Searching crystals of four elements for a target volume per atom

The task is to find, among 10 crystals of four elements, one with a volume per atom of 31.6 Å³, to within 0.8 Å³. Each candidate is calculated separately with PBE+D3(BJ) in SIESTA.

The mean atomic mass of each candidate is already known and is listed in the table below.

```
candidate   structure  mean atomic mass (u)
KAgSiF6         F-43m                 32.12
SrGaSiH          P3m1                 46.61
AlGaIn2O6       P-6m2                 42.23
In2CuPS2        I-4m2                 64.71
Cs2AgBiBr6      Fm-3m                106.21
RbNaCl2O8         R3m                 25.61
AlGaIn2Se6      P-6m2                 80.02
Cd3TeSeS           Cc                 95.98
AlGaIn2S6       P-6m2                 51.87
Cs2InAgI6       Fm-3m                124.99
```

To choose among the candidates, we use what earlier results for crystals of four elements show: a higher mean atomic mass mostly comes with a larger volume per atom.

The first candidate is SrGaSiH, with a volume per atom of 18.4 Å³.

The result falls short, and the next choice is Cd3TeSeS, whose mean atomic mass of 95.98 u is higher. It yields 29.6 Å³.

Joining the last two results by a straight line, the target falls at a mean atomic mass of roughly 104.80 u. Among those left, Cs2AgBiBr6 with 106.21 u is nearest, and its result is 36.7 Å³.

After three runs, the search ends without a match. The results so far and the rule that guided the search place the wanted crystal at a mean atomic mass between 95.98 u and 106.21 u, yet none of the untried candidates falls in that range. The closest result was that of Cd3TeSeS, at 29.6 Å³.